A wanted volume per atom for Zr2HfGeO8 (P-4m2): finding the right pressure

In this example, the pressure is sought at which the volume per atom of Zr2HfGeO8 (P-4m2) reaches 10.393 Å³, within 0.040 Å³. The question is answered by calculations with PBEsol in VASP 6.6.1. The choice of settings is limited, since a run can be set up only at 0, 4, 8, 12 and 16 GPa.

At 0 GPa, the first run gives 10.802 Å³. A value that is too high has been obtained. As pressure lowers the volume per atom, the next run is made at 8 GPa. This run yields 10.377 Å³. The result is close enough to the target, 10.393 Å³, and no further runs are needed. In total, two runs were made.